**Search over strain along [100] under uniaxial stress for a given mean nearest-neighbour distance of GeSn (Pmma)**

This search varies the strain along [100] under uniaxial stress for GeSn (Pmma). The target mean nearest-neighbour distance is 2.5884 Å, within 0.0008 Å. Each run is a calculation with PBEsol in VASP 6.6.1. Runs are possible only at -1.6, -0.8, 0, +0.8 and +1.6 %.

At 0 %, the first run gives 2.5902 Å. The value is too high. We know that stretching a crystal usually moves its atoms apart. So we move to -0.8 %. The result is 2.5862 Å. The search ends without a match. The target 2.5884 Å lies between the results for -0.8 % and 0 %. These are neighbouring settings. Both results miss the tolerance. Setting 0 % comes closest, at 2.5902 Å. Linear interpolation gives about -0.36 %.